The question is at which pressure the minimum direct gap of AlN (zinc blende) reaches 5.17 eV, within 0.06 eV. I answered it with PBEsol calculations in the unnamed plane-wave code. The settings available are -2, -1, 0, 0.9, 2.1, 4.5, 9, 22.5 and 30 GPa. No other values can be run.

I started at 0 GPa, which gives 4.06 eV. This falls short of the target. To find out which way to move, the next run is at 4.5 GPa, and it comes out at 4.25 eV.

Drawing a straight line through the last two points puts the target near 26.29 GPa. The closest setting I can use is 30 GPa, and it gives 5.14 eV. That meets the target within the tolerance, and the search ends here.